At which biaxial strain in the (10-10) plane does the band gap of Mg2AsI (P3m1) reach 1.532 eV, within 0.004 eV? Calculations with PBE in SIESTA 5.4.2 answer this question. At present, runs can be set up at -2.25, -1.5, -0.75 and 0 % only.

Starting at -0.75 %, the calculation yields 1.499 eV.

With the value below the target and only one run so far, a second run at -2.25 % is needed. It yields 1.556 eV.

According to a straight line through the last two runs, about -1.62 % should meet the target. The run at -1.5 %, the closest setting, gives 1.531 eV.

With this, the search is complete after three runs.

All runs described above are listed below in the order in which they were made.

| strain (%) | band gap (eV) |
|---|---|
| -0.75 | 1.499 |
| -2.25 | 1.556 |
| -1.5 | 1.531 |